The pressure that gives Li2BiSbS4 (Pmma) a chosen lattice parameter a

The question here is at which pressure the lattice parameter a of Li2BiSbS4 (Pmma) reaches 5.508 Å, within 0.003 Å. It is answered with LDA calculations in SIESTA. Calculations for this entry are available only at 0, 0.5, 1 and 1.5 GPa.

At 0 GPa, the starting point, the calculation yields 5.514 Å.

The value so far is too high, and since pressure usually shortens the lattice parameters, the next setting to try is 0.5 GPa, which gives 5.500 Å. Between the neighbouring settings 0 GPa and 0.5 GPa the result passes the target of 5.508 Å, but neither of them lands within the tolerance. The best available is 0 GPa, which gives 5.514 Å, and a straight line drawn between the two results meets the target at about 0.21 GPa.